Search over share of Sb replaced by As for SiSb2O7 (P6_3/m). Goal: formation energy −1.542 eV/atom ± 0.002 eV/atom. Each run uses SevenNet-0 in SevenNet. The available settings are limited to 0, 25, 50, 75 and 100 %.

Starting at 50 %, the calculation gives −1.536 eV/atom. The result exceeds the target, but one point does not fix the direction. Second run at 25 %: −1.533 eV/atom. From a straight line through the two latest results, the target is expected near 100 %. At 100 %, the nearest setting available, the result is −1.557 eV/atom. Target between 50 % and 100 %. Intermediate run at 75 %: −1.545 eV/atom. The search ends without a match. Settings 50 % and 75 % are adjacent and bracket the target of −1.542 eV/atom. Neither result is within tolerance. Closest: 75 %, with −1.545 eV/atom. A straight line between them gives about 67 %.